Calculations with LDA in GPAW are used, one candidate at a time, to find which of 8 crystals of space group R-3m that contain nitrogen reaches a minimum direct gap of 1.5 eV, allowing 0.1 eV. Structural relaxation was done separately, with PBE, prior to the calculations reported here. The candidates are listed below together with their known mean atomic mass.

\begin{tabular}{lr}
\hline
candidate & mean atomic mass (u) \\
\hline
YInN2 & 57.9 \\
Zr5SnN8 & 49.1 \\
ScAlN2 & 25.0 \\
ScGaN2 & 35.7 \\
Ti5SnN8 & 33.6 \\
GaInN2 & 53.1 \\
CaCN2 & 20.0 \\
ScInN2 & 46.9 \\
\hline
\end{tabular}

Earlier results for crystals of space group R-3m that contain nitrogen point to a tendency for the minimum direct gap to be smaller when the mean atomic mass is higher, and the search makes use of this. The calculation for ScGaN2, the first candidate, yields a minimum direct gap of 2.6 eV. Since the result lies above the target, the next candidate should have a higher mean atomic mass. The crystal GaInN2, with 53.1 u, gives 0.4 eV. The last two results, taken on a straight line, point to a mean atomic mass of about 44.4 u, so ScInN2 is chosen, whose mean atomic mass of 46.9 u is closest among those left. It gives 2.3 eV. By a linear estimate from the last two results, the target corresponds to a mean atomic mass near 49.5 u. The closest remaining candidate is Zr5SnN8 (49.1 u), which yields 1.3 eV. The search ends here without a match. Taken together, the results so far and the rule that guided the search place the mean atomic mass of the wanted crystal between 46.9 u and 49.1 u, yet none of the untried candidates falls in that range. The closest value found was that of Zr5SnN8, at 1.3 eV.